This memo tracks a search through 13 crystals that contain chlorine for a band gap of 5.98 eV, within 0.20 eV. Each candidate is run separately with r2SCAN+D4 in VASP. We did not relax the structures in this step. That had already been done with PBE. The table gives the mean atomic mass of each candidate, which is known in advance.

| candidate | mean atomic mass (u) |
|---|---|
| Cd2BiCl (R3m) | 117 |
| Hg2BiCl (R3m) | 161 |
| Cs3Ag2Cl5 (P4/mmm) | 79 |
| Ga7CCl12 (R-3) | 46 |
| Ag2Hg2BrCl3 (Pmm2) | 100 |
| CsMgCl3 (P6_3/mmc) | 53 |
| BaSrCl2F2 (Imma) | 56 |
| Cs6Cl4O (R-3c) | 87 |
| Cs3Rb2Cl5 (P4/mmm) | 75 |
| Cs3Tl2Cl5 (P4/mmm) | 98 |
| Li2Au3Cl6 (C2/m) | 74 |
| Cs3K2Cl5 (P4/mmm) | 65 |
| Cs3Na2Cl5 (P4/mmm) | 62 |

Earlier results for crystals that contain chlorine show that a higher mean atomic mass mostly goes with a smaller band gap. We use that to guide the choice.

The first candidate is Cs3Rb2Cl5, and its band gap comes out at 5.67 eV. Too low. Next is Cs3K2Cl5, whose mean atomic mass is lower at 65 u, and it gives 5.65 eV. Against the rule of thumb, Cs3K2Cl5 ends up further from the target. Mean atomic mass is only part of the picture, so the search goes on. We fell short, so the next pick has a lower mean atomic mass. That is Cs3Na2Cl5, with 62 u, giving 5.12 eV. That went the wrong way. Cs3Na2Cl5 does not follow the rule of thumb, which tells us mean atomic mass is not all that counts. On with the search. We fell short, so the next pick has a lower mean atomic mass. That is CsMgCl3, with 53 u, giving 5.88 eV. This is the crystal we were looking for, so the search stops after four runs.